Solving for the strain along [0001] under uniaxial stress at which TiSnSe4 (P3m1) reaches a target density

We seek the strain along [0001] under uniaxial stress at which TiSnSe4 (P3m1) has a density of 5.71 g/cm³, within 0.01 g/cm³. The calculations use LDA in CP2K. We can run the calculation at 0, +0.75, +1.5 and +2.25 %, and at no other setting.

The first run is at 0 %. It gives 5.83 g/cm³. The value so far is too high. We know that stretching a crystal usually lowers its density. The next setting is therefore +0.75 %. It gives 5.79 g/cm³. From the last two runs, a straight line gives about +2.25 %. We take +2.25 %, the nearest setting. It returns 5.72 g/cm³. This is within the tolerance. The search ends.